Target: a density of 6.171 g/cm³ for Zr2Te3Se (P3m1), within 0.007 g/cm³. Variable: biaxial strain in the (0001) plane. Method: rev-vdW-DF2 in VASP 6.6.1. The settings at which a run can be performed are -0.5, 0, +0.5 and +1 %, and no intermediate values are available.

The search starts at +1 %, which gives 6.040 g/cm³. So far the result is too low. It is known that stretching a crystal usually lowers its density. The next setting is therefore +0.5 %, and it yields 6.085 g/cm³. By a linear estimate through the last two points, the target lies at about -0.46 %. The next run uses -0.5 % and yields 6.171 g/cm³. This meets the target of 6.171 g/cm³ within the tolerance, and the search is complete after three runs.